The task is to find, among 13 crystals that contain cobalt, one with a mean nearest-neighbour distance of 2.45 Å (within 0.01 Å). Candidates are calculated one by one using AM05 in VASP. For guidance, here is the known mean atomic mass of each candidate.

\begin{tabular}{lrr}
\hline
candidate & structure & mean atomic mass (u) \\
\hline
HfTaGaCo3 & P-6m2 & 101 \\
MnCo2Ge & Heusler & 61 \\
Hf3Co3Si2Ge & P-6 & 93 \\
Zr3Co3Si2Ge & P-6 & 64 \\
CoCu2Ag & Pmm2 & 73 \\
NbCo2Mo & Cmmm & 77 \\
Mn2ZnCoGe2 & P-6m2 & 63 \\
Mn2CoRhGe2 & P-6m2 & 69 \\
Fe2Co3Pt3 & P-4m2 & 109 \\
CoIr & R-3m & 126 \\
CoPd3Te2S2 & P3m1 & 87 \\
LaCo5 & P6/mmm & 72 \\
CoPdGe & P4/nmm & 79 \\
\hline
\end{tabular}

We can use a trend seen before in crystals that contain cobalt: a higher mean atomic mass mostly comes with a larger mean nearest-neighbour distance. It points to the next candidate.

First up is HfTaGaCo3, with a mean nearest-neighbour distance of 2.49 Å. That is too high, so next is a crystal with a lower mean atomic mass. This is CoPd3Te2S2, at 87 u, and it gives 2.54 Å. The result for CoPd3Te2S2 moved away from the target, against the rule of thumb. So the mean atomic mass is not all that counts. Since the result is too high, we turn to MnCo2Ge, which has a lower mean atomic mass (61 u). It gives 2.45 Å. Found it after three runs. The search ends.